Calculations with CHGNet 0.3.0 in the chgnet package were used to find the share of Te replaced by Se at which the volume per atom of PbTe (rock salt) is 32.82 Å³, within 0.30 Å³. Only 0, 25, 50, 75 and 100 % can be run, and nothing in between.

Starting at 100 % gives 30.04 Å³. Result of the first run is too low, and it was taken at the outermost setting. The search therefore continues on the only side left, with 75 %, giving 31.27 Å³. A straight line through the last two runs hits the target at about 43 %. The nearest available setting is 50 %, which gives 32.83 Å³. That is within the tolerance of the target, so the search stops here after three runs.